## Setting the minimum direct gap of Ga3AlN4 (Amm2) by variation of strain along [010] under uniaxial stress

The question is at which strain along [010] under uniaxial stress the minimum direct gap of Ga3AlN4 (Amm2) reaches 2.34 eV, within 0.01 eV. Calculations with PBE in SIESTA 5.4.2 are used to answer it. The structures used here are those obtained from a relaxation with PBEsol. No settings other than -1, 0, +1 and +2 % could be computed in this series.

The first run, at 0 %, gave 2.39 eV.

As the value is too high and the direction is not yet known, a second point was calculated at −1 %. The result was 2.42 eV.

A straight line through the last two runs reaches the target at about +1.7 %. The nearest available setting, +2 %, gave 2.29 eV.

A linear estimate from the last two results places the target near +0.8 %. The run at +1 %, the closest setting available, gave 2.34 eV.

The target is reached at +1 %, with 2.34 eV, after four runs.